### Looking through films with (0001) faces for the required surface energy

The task is to find, among 12 films with (0001) faces, a crystal whose surface energy is 3.3 J/m² to within 0.1 J/m². Each candidate is calculated separately using UPET 0.3.1 with PET-MAD-S 1.6+D3(BJ).

For each candidate, the mean nearest-neighbour distance from earlier calculations is listed below.

```
candidate,crystal structure,film,mean nearest-neighbour distance (Å)
AlGaO3(0001),R-3,13.3 Å,1.85
In2S3(0001),R-3c,8.7 Å,2.57
MoSn2(0001),P6_222,4.9 Å,2.80
Rh2O3(0001),R-3c,9.2 Å,1.97
Ge3N4(0001),P6_3/m,4.7 Å,1.78
Ga2O3(0001),R-3c,11.2 Å,1.88
Al2O3(0001),R-3c,8.7 Å,1.79
Si3N4(0001),P6_3/m,7.3 Å,1.67
Sc2O3(0001),P-3m1,5.5 Å,2.11
WSi2(0001),P6_222,11.0 Å,2.51
LuF3(0001),P-3c1,10.3 Å,2.23
B6P(0001),R-3m,7.9 Å,1.72
```

For films with (0001) faces, the surface energy is mostly lower where the mean nearest-neighbour distance is larger, according to earlier results. This guided my choice.

Starting with MoSn2(0001), I get 1.6 J/m² for the surface energy. The value is too low. So the next pick is Sc2O3(0001), whose mean nearest-neighbour distance is smaller, at 2.11 Å. It gives 0.9 J/m². The rule of thumb failed for Sc2O3(0001), whose result moved away from the target. The mean nearest-neighbour distance alone does not settle it, so the search continues. Since the result is too low, I moved to B6P(0001), whose mean nearest-neighbour distance is smaller at 1.72 Å. The result is 3.4 J/m². This is the crystal I was looking for, so the search ends after three runs.